Goal: find the biaxial strain in the (001) plane at which the volume per atom of Mo2B (I4/mcm) reaches 11.79 Å³, within 0.03 Å³. We run PBEsol calculations in GPAW 26.7.0. The setup allows runs at -2, -1, 0, +1 and +2 % and at no other settings.

Starting point +1 %. Result: 12.06 Å³.

The current value is too high. Because stretching a crystal usually gives it more volume, the search continues with 0 % and gets 11.92 Å³.

The linear estimate from the last two runs points to -0.9 %. We run at -1 %, the closest setting we have, and get 11.79 Å³.

That lies close enough to 11.79 Å³, and the search ends after three runs.

Here are the runs from this entry, in the order they ran.

\begin{tabular}{lr}
\hline
strain (\%) & volume per atom (Å³) \\
\hline
1 & 12.06 \\
0 & 11.92 \\
-1 & 11.79 \\
\hline
\end{tabular}